**Setting the biaxial strain in the (001) plane to match a wanted mean nearest-neighbour distance for Si5GeN8 (Pm)**

At what biaxial strain in the (001) plane does Si5GeN8 (Pm) reach a mean nearest-neighbour distance of 1.723 Å, to within 0.001 Å? To find out, we run PET-OMAD-S+D3(BJ) calculations in UPET at several settings. Calculations are possible at -3, -2, -1 and 0 %, and at no other settings.

Running at -1 % first, we obtain 1.730 Å.

We know that stretching a crystal usually moves its atoms apart. With the current value too high, the workflow steps to -3 % and obtains 1.717 Å.

From the last two runs, a linear estimate lands at about -2.1 %. The closest setting we have is -2 %. There the value is 1.724 Å.

This is within the tolerance of the target, so the search stops here.